Screening crystals that contain magnesium for a target band gap

We sought, among 10 crystals that contain magnesium, a crystal with a band gap of 1.024 eV to within 0.200 eV. Candidates were calculated one after another with PBE using VASP.

For all candidates, the mean atomic mass is known in advance, as listed below.

| candidate | mean atomic mass (u) |
|---|---|
| MgNi4S8 (R-3m) | 40 |
| BaNa2MgPNO8 (P3) | 27 |
| Mg3SnO4 (Cmmm) | 32 |
| Mg2Zn5Te6S (R3m) | 84 |
| MgCu4O5 (R-3m) | 36 |
| Mg2Ni (P6_222) | 36 |
| SrMgBr4 (R-3m) | 72 |
| MgZnGe4O10 (Amm2) | 34 |
| Mg6ZnCdO8 (C2/m) | 28 |
| MgBe3O4 (Cm) | 14 |

Earlier results establish a tendency within crystals that contain magnesium: those with a higher mean atomic mass mostly have a smaller band gap. The candidates were chosen with this in mind.

The calculation for Mg3SnO4, taken first, gives 0.562 eV.

With the value below the target, the search moved to BaNa2MgPNO8, a crystal with a lower mean atomic mass (27 u), which gives 4.416 eV.

With the value above the target, the search moved to Mg6ZnCdO8, a crystal with a higher mean atomic mass (28 u), which gives 2.574 eV.

The search concluded without a match. On the basis of the results obtained and the rule that guided the selection, the desired crystal should have a mean atomic mass between 28 u and 32 u, but none of the untried candidates falls within this interval. The closest result was that of Mg3SnO4, at 0.562 eV.